Which of 10 crystals that contain selenium has a density of 5.21 g/cm³, within 0.10 g/cm³? We calculate the density one candidate at a time with PET-MAD-S 1.6+D3(BJ) in UPET.

For all candidates, the mean atomic mass is available beforehand:

```
candidate	mean atomic mass (u)
Cd3HgSe3S (Pm)	100.8
ZnCd2SeS2 (P3m1)	72.2
Hg3SeS2 (P3m1)	124.1
HgPbSe2 (P3m1)	141.4
Mg2SeS (P-4m2)	39.9
In8Te2Se3S3 (P3m1)	94.2
W2Se3S (P-6m2)	106.1
Al2Ag2TeSe3 (C2)	79.3
KHgSe (C2/m)	106.2
SrSbSe2F (P4/nmm)	77.3
```

The choice of the next candidate follows a trend seen in earlier results for crystals that contain selenium: a higher mean atomic mass mostly accompanies a higher density. The first candidate is HgPbSe2, with a density of 6.90 g/cm³. To lower the result, the search moves to a lower mean atomic mass with KHgSe (106.2 u), which gives 5.83 g/cm³. Linear estimation gives a mean atomic mass of about 85.8 u for the target. Among the candidates left, Al2Ag2TeSe3 lies nearest at 79.3 u, and its result is 5.15 g/cm³. This is the crystal sought, and the search ends after three runs.